Screening films with (001) faces for a target ionisation energy

The question is which of 11 films with (001) faces has an ionisation energy of 5.93 eV, within 0.10 eV. I answer it by calculating the candidates one after another with PBEsol in VASP. I start from earlier calculations, which give the mean nearest-neighbour distance for every candidate:

```
candidate       crystal structure                     film  mean nearest-neighbour distance (Å)
HfO2(001)                  P2_1/c                    5.2 Å                                 1.97
Y2HfO5(001)                  Cmcm                   16.1 Å                                 2.09
SiN2(001)                    Pa-3                    8.9 Å                                 1.59
SiGeN2O(001)                 P2_1                   14.4 Å                                 1.70
NaSbO2(001)                  C2/c                    4.4 Å                                 2.03
ScTaO4(001)                  P2/c                   10.2 Å                                 1.93
PtI2(001)                  P2_1/c                   13.4 Å                                 2.60
SnSe(001)               rock salt                    8.9 Å                                 2.88
Na2Li3Br5(001)                  –  14 Å, Na at the surface                                 2.70
ZnBi(001)                    Pbca                    8.3 Å                                 2.62
Sc2AlN3(001)                 Immm                   13.7 Å                                 2.09
```

To choose the next candidate, I relied on earlier results for films with (001) faces: in these, a larger mean nearest-neighbour distance mostly comes with a lower ionisation energy. Starting with PtI2(001), I get 5.78 eV for the ionisation energy. Since the result is too low, I moved to Y2HfO5(001), whose mean nearest-neighbour distance is smaller at 2.09 Å. The result is 4.37 eV. For Y2HfO5(001) the value moved the wrong way, contrary to what the rule of thumb suggests. So the mean nearest-neighbour distance does not decide everything, and I carry on. Since the result is too low, I moved to SiN2(001), whose mean nearest-neighbour distance is smaller at 1.59 Å. The result is 5.87 eV. This crystal meets the target of 5.93 eV, and I stopped the search here.